# Searching crystals that contain tin for a chosen mean nearest-neighbour distance

We ask which of 9 crystals that contain tin has a mean nearest-neighbour distance of 2.632 Å, within 0.030 Å. The mean nearest-neighbour distance is calculated with PBEsol in VASP, one candidate at a time.

The known mean atomic mass of each candidate is shown below.

| candidate | mean atomic mass (u) |
|---|---|
| ZrHfPd2Sn2 (P-4m2) | 120.00 |
| NbSi2SnC2 (P3m1) | 48.63 |
| SnO2 (Pbcn) | 50.24 |
| Ta6SnPb (Pm-3) | 176.45 |
| Ag2AuSn (Heusler) | 132.85 |
| Zn3Ag3Sn2 (Pmm2) | 94.65 |
| Ni2Cu3Ag4Sn3 (P3m1) | 91.30 |
| HoAuSn (half-Heusler) | 160.20 |
| ZrCd2SnO6 (P4/mmm) | 53.07 |

Within crystals that contain tin, earlier results link a higher mean atomic mass to a larger mean nearest-neighbour distance in most cases, which offers a guide for the search.

The first candidate is Ag2AuSn, and its mean nearest-neighbour distance comes out as 2.882 Å. This is too high, so a crystal with a lower mean atomic mass is chosen next: Zn3Ag3Sn2, with a mean atomic mass of 94.65 u. It gives 2.745 Å. The last two results, joined by a straight line, point to a mean atomic mass of about 63.14 u. We take ZrCd2SnO6, whose mean atomic mass of 53.07 u is closest, and obtain 2.176 Å. From a linear estimate based on the last two results, the target should lie at a mean atomic mass near 86.39 u. The nearest remaining candidate, Ni2Cu3Ag4Sn3 at 91.30 u, gives 2.638 Å. That crystal meets the target within the tolerance, so the search concludes here, having taken four runs.